**Which pressure gives C (P6_3/mmc) the wanted lattice parameter c**

Runs with LDA in SIESTA 5.4.2 determine at which pressure the lattice parameter c of C (P6_3/mmc) equals 6.10 Å, within 0.03 Å. Only the settings 0, 2, 4 and 8 GPa are available for runs.

The first run, at 0 GPa, gives 6.31 Å. The current result is too high, and pressure usually shortens the lattice parameters. The next run therefore uses 4 GPa and yields 6.00 Å. A straight line through the two latest results meets the target near 2.7 GPa, so the next run uses 2 GPa and returns 6.12 Å. The target of 6.10 Å is met within the tolerance, so no further run is needed.